## Locating the pressure at which MnGaNiPt (F-43m) reaches a set density

The task is to find the pressure that puts the density of MnGaNiPt (F-43m) at 12.314 g/cm³, with a tolerance of 0.030 g/cm³. We calculate with PBEsol, using GPAW 26.7.0. The available settings are 0, 4, 8 and 12 GPa. There are no runs at any other setting.

The first run is at 0 GPa and gives 11.858 g/cm³. We know that pressure raises the density. With the current value too low, that points to 4 GPa, and the run there gives 12.096 g/cm³.

A straight line through the last two runs reaches the target at about 7.7 GPa. The nearest available setting is 8 GPa, which gives 12.317 g/cm³. That is close enough to 12.314 g/cm³, within the tolerance, so the search ends after three runs.